Finding the strain along [010] under uniaxial stress that gives FeB (Pnma) a wanted transverse strain

At which strain along [010] under uniaxial stress does the transverse strain of FeB (Pnma) reach −0.7 %, within 0.1 %? We answer this with PBEsol calculations in VASP 6.6.1. Keep in mind that runs can be done at -2.4, -1.2, +1.2 and +2.4 % and nowhere in between.

The search begins at −1.2 %, which gives 0.5 %. The current value is too high. Since a crystal that is stretched in one direction usually shrinks across it, we choose +2.4 %, and the result is −1.0 %. A straight line through the last two runs reaches the target at about +1.7 %. The nearest available setting is +1.2 %, which gives −0.5 %. No setting hits the target. The neighbours +1.2 % and +2.4 % give results on either side of −0.7 %, but neither is within the tolerance. The closer one is +1.2 %, with −0.5 %. A straight line between the two reaches −0.7 % at about +1.7 %.